## Selecting among crystals of space group C2/c by minimum direct gap

Among 13 crystals of space group C2/c, one with a minimum direct gap of 1.05 eV is wanted, to within 0.10 eV. The minimum direct gap is obtained for each candidate in turn with PBEsol, using the unnamed plane-wave code.

Previous calculations give the formation energy for each of the candidates. These values are set out in the table that follows.

```
candidate  formation energy (eV/atom)
NaMgAlO3                        −2.32
Ta2O5                           −2.89
NaMgAlS3                        −1.08
ScTaO4                          −3.22
Pb3TeSe2                        −0.47
NaMgBO3                         −2.45
NaMgGaO3                        −1.93
Sr2ScBiO6                       −2.52
LuBiO4                          −2.05
MgH2SO5                         −1.77
Na2TiO3                         −2.47
Sr3Si2As4                       −0.84
MgH2SeO5                        −1.39
```

In earlier results for crystals of space group C2/c, a smaller minimum direct gap was mostly found where the formation energy was higher. This relation, limited to crystals of space group C2/c, is used to select candidates.

First, MgH2SO5 is calculated, giving a minimum direct gap of 5.65 eV.

Too high, so the search moves to a higher formation energy. Pb3TeSe2, at −0.47 eV/atom, yields 0.32 eV.

Joining the last two results by a straight line gives a formation energy of about −0.65 eV/atom for the target. Sr3Si2As4, with −0.84 eV/atom, is the closest of those remaining and gives 0.78 eV.

The last two results, taken on a straight line, point to a formation energy of about −1.06 eV/atom. Of those still untried, NaMgAlS3 (−1.08 eV/atom) lies closest, and it gives 2.03 eV.

The search ends here without a result. By the rule applied and the data gathered, the formation energy of the wanted crystal ought to lie between −1.08 eV/atom and −0.84 eV/atom. No remaining candidate has a value in this window. The closest approach was 0.78 eV, for Sr3Si2As4.